Using PBEsol in the unnamed code, we search for the strain along [010] under uniaxial stress at which Ge2SiN4 (Cc) has a maximum zone-centre phonon frequency without LO shift of 891.1 cm⁻¹, to within 1.0 cm⁻¹. Calculations are available only at -3, -2, -1 and 0 %.

A first run at 0 % returns 884.2 cm⁻¹. Starting from an extreme setting, the first run fell short of the target. With one side of the range excluded, −1 % was chosen next and gave 891.4 cm⁻¹.

With this, the search for 891.1 cm⁻¹ is complete after two runs. Interpolation between the runs places the exact value of 891.1 cm⁻¹ at about −0.96 %.